## Finding a crystal with a given density of states near the Fermi level among crystals that contain ruthenium

Using PBE in Quantum ESPRESSO 7.5, I calculate the density of states near the Fermi level of 9 crystals that contain ruthenium one at a time until one reaches 0.36 states/eV per atom within 0.03 states/eV per atom. For the structures, I used the result of a relaxation with PBEsol done before these runs.

The table below lists the mean atomic mass of each candidate, which is already known.

| candidate | structure | mean atomic mass (u) |
|---|---|---|
| CoRu | R-3m | 80.0 |
| YRu3Si2 | P6/mmm | 74.7 |
| NbAlCoRu | P4mm | 70.0 |
| CoNiCuRu | F-43m | 70.6 |
| IrRu5 | P-6m2 | 116.3 |
| IrRu | R-3m | 146.6 |
| Sr2HfRuO6 | I4/m | 55.1 |
| RhRu | R-3m | 102.0 |
| CoRuSi4 | R-3m | 45.4 |

Earlier results for crystals that contain ruthenium show that those with a higher mean atomic mass mostly have a higher density of states near the Fermi level. I use this to choose the next candidate.

My first run is for IrRu5, and the result is 0.82 states/eV per atom. That is too high, so I take a crystal with a lower mean atomic mass next: YRu3Si2, whose mean atomic mass is 74.7 u. It gives 0.92 states/eV per atom. The result for YRu3Si2 moved away from the target, against the rule of thumb, so the mean atomic mass is not all that counts. I continue the search. Since the value was too high, the next candidate needed a lower mean atomic mass. We took CoRuSi4 (45.4 u), which gave 0.36 states/eV per atom. The result lies within the tolerance, so this crystal is the one sought.